We looked for the strain along [11-20] under uniaxial stress that brings the volume per atom of InCuSn2O6 (R3) to 12.405 Å³ (tolerance 0.006 Å³), calculating with r2SCAN in VASP 6.6.1. We can carry out calculations at -2, -1, 0, +1 and +2 %, and at no other settings.

A first calculation at 0 % yields 12.425 Å³. At this stage the value is too high. Given that stretching a crystal usually gives it more volume, the next setting is −1 %, at 12.394 Å³. The target of 12.405 Å³ is bracketed by −1 % and 0 %, which sit next to each other among the settings. Neither result is within the tolerance. −1 % is the nearer, at 12.394 Å³, and a straight line between the two reaches the target at about −0.6 %.